Which number of layers gives AuBr (P4_2/ncm) the wanted band gap

Target: a band gap of 1.871 eV ± 0.010 eV for AuBr (P4_2/ncm), by adjusting the number of layers. Calculations: r2SCAN+D3(BJ), GPAW. The calculations can be run at 1, 2, 3 and 4 layers and at no other settings.

Starting at 1 layer, the result is 2.276 eV.

2 layers is tried next and gives 1.983 eV. It was the only direction left, because the first run used an extreme setting and its value was too high.

Not far enough yet. Going further, to 3 layers, gives 1.897 eV.

The last step went the right way but not far enough, so the next run is at 4 layers. It gives 1.867 eV.

This meets the target of 1.871 eV within tolerance, and the search ends after four runs in total.